Using PBE in GPAW, I searched for the pressure that gives AlGa2InSb4 (Cm) a lattice parameter b of 4.4234 Å, within 0.0080 Å. I can give results for 0, 1.5, 3, 4.5 and 6 GPa only, since these are the settings at which runs are possible.

I start at 3 GPa, which gives 4.3776 Å. Because pressure usually shortens the lattice parameters and the current value is too low, the next setting to try is 0 GPa. It gives 4.4644 Å. A linear estimate from the last two runs puts the target near 1.4 GPa, so I run at 1.5 GPa, the closest available setting. It gives 4.4180 Å. This result is within the tolerance, which ends the search after three runs.